The task is to find the biaxial strain in the (0001) plane giving SiGe2Sn (R3m) a mean nearest-neighbour distance of 2.519 Å, to within 0.002 Å. Runs are done with PBE in CP2K. Calculations can be run at 0, +0.8, +1.6 and +2.4 % and at no other settings.

We start at 0 % and obtain 2.499 Å. It is known that stretching a crystal usually moves its atoms apart. With the value too low, the next setting is +0.8 %, and it gives 2.506 Å. A linear estimate from the last two runs puts the target near +2.29 %. We run at +2.4 %, the closest available setting, and get 2.522 Å. Between +0.8 % and +2.4 % lies the target, so we run at +1.6 %. It gives 2.514 Å. Outcome: no suitable setting. The results for the neighbours +1.6 % and +2.4 % enclose 2.519 Å, both outside the tolerance. +2.4 % is closest, giving 2.522 Å. The line through both results meets the target at roughly +2.10 %.